Search among crystals that contain indium for a target band gap

We require a crystal, from 11 crystals that contain indium, whose band gap is 0.330 eV (tolerance 0.080 eV). Each candidate is calculated in turn with VASP 6.6.1 at the HSEsol level. All structures were first relaxed at the r2SCAN level.

The following table gives the known mean atomic mass for every candidate.

```
candidate       structure  mean atomic mass (u)
Al3Ga6In2SbP12         C2                    51
ZnIn2SnN4              Pm                    59
Ga3In4Sb4As3           Cm                    99
YAlIn2N4               P1                    50
GaInO3           P6_3/mmc                    47
Al2In2AsP3           Amm2                    56
AgInTe2            P4/mmm                   119
AlGaIn2AsP3          Amm2                    62
In6AsP5                Cm                    77
In2SnTe4            I-4m2                   123
In3As2N             I-4m2                    85
```

For crystals that contain indium, previous results indicate that the band gap is mostly smaller where the mean atomic mass is higher. The choice of the next candidate follows this trend. The first candidate is YAlIn2N4, with a band gap of 1.980 eV. The value exceeds the target. We therefore moved to Ga3In4Sb4As3, whose mean atomic mass is higher at 99 u, and obtained 0.304 eV. That identifies the crystal sought. The search is complete after two runs.